Using the unnamed code with PBEsol, I searched for the strain along [010] under uniaxial stress at which the maximum zone-centre phonon frequency without LO shift of NbB (Cmcm) comes to 623.3 cm⁻¹, within 0.7 cm⁻¹. The runs are limited to the following settings: -1, -0.5, 0, +0.5 and +1 %.

At 0 % the result is 621.6 cm⁻¹. Below target. To see which way to go, the next run is at -0.5 %, with 618.0 cm⁻¹. That step went the wrong way. Trying +1 % on the other side gives 628.7 cm⁻¹. With the target bracketed by 0 % and +1 %, +0.5 % is the next setting to try, and it gives 625.1 cm⁻¹. Between 0 % and +0.5 % there is no other setting, and the target of 623.3 cm⁻¹ sits between their results. Neither is within the tolerance. The nearer one is 0 %, giving 621.6 cm⁻¹. Drawing a straight line between the two gives about +0.24 % for the target.